# The strain along [0001] under uniaxial stress at which WSe2 (P6_3/mmc) reaches a given density

The runs below search for the strain along [0001] under uniaxial stress that gives WSe2 (P6_3/mmc) a density of 10.028 g/cm³, allowing 0.020 g/cm³ either way. They were done with LDA in SIESTA. Calculations exist at -4.5, -3, -1.5 and 0 %. Settings in between were not run.

The search starts at 0 %, where the result is 9.671 g/cm³. At this point the value is too low. The search continues on the side given by the fact that stretching a crystal usually lowers its density, which leads to -3 % and a result of 9.904 g/cm³. A linear estimate from the last two runs gives about -4.6 %. The next run is therefore at -4.5 %, the nearest available setting, and the result is 10.017 g/cm³. The result is within the tolerance, so the search stops here.